Our goal was a mean nearest-neighbour distance of 1.947 Å, within 0.001 Å, for NaO (Immm). The question was which biaxial strain in the (010) plane gave this, and we found out by calculation with PBE in Quantum ESPRESSO 7.5. We restricted ourselves to -3.6, -2.4, -1.2 and 0 %, because no calculations could be carried out at any other setting.

We began with a run at 0 %, which gave 1.962 Å. We were too high at this stage. Since stretching a crystal usually moves its atoms apart, we moved to -2.4 %, on the side that should correct this. That run gave 1.952 Å. We drew a straight line through the last two results. It crossed the target at about -3.6 %, so we ran the nearest available setting, -3.6 %, and got 1.947 Å. Since this was close enough to the target of 1.947 Å, no further runs were needed.